Screening of crystals that contain phosphorus by maximum zone-centre phonon frequency without LO shift

Using PBE+D3(BJ) in VASP 6.6.1, the maximum zone-centre phonon frequency without LO shift of 8 crystals that contain phosphorus is calculated one candidate at a time until one lies within 7.00 cm⁻¹ of 271.91 cm⁻¹.

The known mean atomic mass of the candidates is as follows.

| candidate | structure | mean atomic mass (u) |
|---|---|---|
| Mg2PBr | R3m | 40 |
| CuSbPI | P3m1 | 86 |
| AlTlAsP | P3m1 | 84 |
| SiPbP2 | P3m1 | 74 |
| TiPBr | Pmmn | 53 |
| P4SeS5 | Cm | 36 |
| AgBiPI | R3m | 119 |
| Al2AsP | P-4m2 | 40 |

Since earlier results for crystals that contain phosphorus mostly pair a higher mean atomic mass with a lower maximum zone-centre phonon frequency without LO shift, the candidates are chosen accordingly.

Starting with Mg2PBr, the result is 408.90 cm⁻¹. Being above the target, this calls for a higher mean atomic mass. AlTlAsP, at 84 u, gives 375.40 cm⁻¹. Above the target, the search moves to a higher mean atomic mass and takes AgBiPI (119 u). This gives 248.91 cm⁻¹. The result falls short of the target. The next candidate therefore has a lower mean atomic mass: CuSbPI (86 u), which gives 272.88 cm⁻¹. This result lies within the tolerance, so this crystal is the one looked for.